**Finding the strain along [001] under uniaxial stress that gives Si3GeO8 (C2/m) a chosen band gap**

Goal: a band gap of 4.953 eV for Si3GeO8 (C2/m), within 0.005 eV, by choosing the strain along [001] under uniaxial stress. Method: r2SCAN, run in VASP. These calculations use structures that were relaxed with LDA. Only the settings -1, 0, +1 and +2 % are open to us.

At +2 %, the first run yields 4.929 eV. The first run used an extreme setting. Its value is too low. Only settings on one side remain. The next run uses +1 %. It gives 4.950 eV. The target was 4.953 eV. This result lies within the tolerance, so we stop after two runs.